Calculations with LDA in GPAW were used to find the thickness of a hydrogen-capped film with (110) faces at which SiGe (zinc blende) attains an electron affinity of 3.40 eV, within 0.03 eV. The geometries were taken from an earlier relaxation with PBE. Runs are restricted to the settings 4, 5.9, 7.9 and 9.9 Å.

A first run was made at 5.9 Å and gave 3.20 eV. As the value was too low and the direction of change was not yet known, a second run was made at 7.9 Å. It gave 3.34 eV. Since the last step approached the target without reaching it, the setting was moved further, to 9.9 Å, yielding 3.42 eV. This result is within the tolerance, so the search was concluded.

A complete list of the runs, arranged in order of execution, is given in the following table.

| thickness (Å) | electron affinity (eV) |
|---|---|
| 5.9 | 3.20 |
| 7.9 | 3.34 |
| 9.9 | 3.42 |